At which pressure does the band gap of La2AlFeO6 (Fm-3m) reach 1.45 eV, within 0.01 eV? We answer this with r2SCAN calculations in the unnamed plane-wave code. The calculations can be run at 0, 2.5, 5 and 7.5 GPa and at no other settings.

A first run at 5 GPa yields 1.41 eV. That is too low, and one run does not show which way to go, so a second run is made at 7.5 GPa. It gives 1.38 eV. From a linear estimate the target lies at about 1.7 GPa. Running at the nearest setting, 2.5 GPa, yields 1.44 eV. That is close enough to the target of 1.45 eV, and no further runs are needed.